For Pd4SiGe (P-6), we look for the biaxial strain in the (0001) plane that gives a density of 9.990 g/cm³, accepting a deviation of 0.005 g/cm³. The runs are done with VASP 6.6.1 at the r2SCAN level. Keep in mind that calculations are possible at -2.25, -1.5, -0.75 and 0 % and at no other settings.

The starting point is -0.75 %, with a result of 10.013 g/cm³.
Known from physics: stretching a crystal usually lowers its density. With the current value too high, the search moves to 0 % and obtains 9.987 g/cm³.
With this, the target of 9.990 g/cm³ is met within the tolerance, and the search stops.
By interpolation between the runs, the setting for exactly 9.990 g/cm³ is about -0.087 %.